B2AsN (P-4m2): adjusting biaxial strain in the (001) plane to reach a chosen mean nearest-neighbour distance

Goal: find the biaxial strain in the (001) plane at which the mean nearest-neighbour distance of B2AsN (P-4m2) reaches 1.7945 Å, within 0.0008 Å. We run rev-vdW-DF2 calculations in CP2K. The only settings we can calculate are 0, +0.5, +1 and +1.5 %.

Starting point 0 %. Result: 1.7884 Å. So far the value is too low, and stretching a crystal usually moves its atoms apart. This points to +1 % as the next setting. It gives 1.7997 Å. A straight line through the last two runs reaches the target at about +0.54 %. The nearest available setting is +0.5 %, and it gives 1.7942 Å. This meets the target of 1.7945 Å, so no further runs are needed.

All runs so far appear here in order:

| strain (%) | mean nearest-neighbour distance (Å) |
|---|---|
| 0 | 1.7884 |
| 1 | 1.7997 |
| 0.5 | 1.7942 |